Finding the share of Ba replaced by Sr that gives BaS (rock salt) a chosen entropy at 298 K

The question here is at which share of Ba replaced by Sr the entropy at 298 K of BaS (rock salt) reaches 33.82 J/(K·mol of atoms), within 0.30 J/(K·mol of atoms). I answered it with PBEsol calculations in VASP 6.6.1. Results can be computed for 0, 25, 75 and 100 %, but not for any other setting.

At 25 %, the first run gives 38.56 J/(K·mol of atoms).

The first result is too high. It is not yet clear which way to go. To find out, a run at 75 % follows. It gives 35.78 J/(K·mol of atoms).

The direction of the last step was correct. It was just too small. A run further on, at 100 %, gives 33.89 J/(K·mol of atoms).

This is within the tolerance. The search is complete.

All runs are collected in the following table. They appear in the order in which they were done.

```
share replaced (%),entropy at 298 K (J/(K·mol of atoms))
25,38.56
75,35.78
100,33.89
```